**Which biaxial strain in the (001) plane gives Nb2SiC (P4/mmm) the wanted volume per atom**

At what biaxial strain in the (001) plane does the volume per atom of Nb2SiC (P4/mmm) reach 13.740 Å³, within 0.050 Å³? Calculations with PBE in VASP answer the question. Runs were possible at a fixed set of values, namely -2, -1, 0, +1 and +2 %.

A first run at 0 % returns 14.175 Å³. A known effect guides the next step: stretching a crystal usually gives it more volume. The value so far is too high. So the search moves to −1 %. That run gives 13.944 Å³.

The last two runs define a straight line. It hits the target at roughly −1.9 %. At −2 %, the nearest setting, the value is 13.715 Å³. That is within the tolerance, so the search ends here.

The table that follows sums up the runs, from first to last.

```
strain (%)  volume per atom (Å³)
0                         14.175
−1                        13.944
−2                        13.715
```